Finding the pressure that gives ZrC (rock salt) its desired volume per atom

Calculations with MACE-MPA-0, performed in MACE, are used to locate the pressure at which ZrC (rock salt) has a volume per atom of 13.04 Å³, within 0.01 Å³. Within this study, a crystal can be computed at 0, 2, 4 and 6 GPa only.

A first calculation at 0 GPa yields 13.22 Å³.

It is well established that pressure lowers the volume per atom. As the current result was too high, the setting 4 GPa was the sensible next choice, and it returned 13.04 Å³.

That meets the target: at 4 GPa, the value is 13.04 Å³, and the search ends after two runs.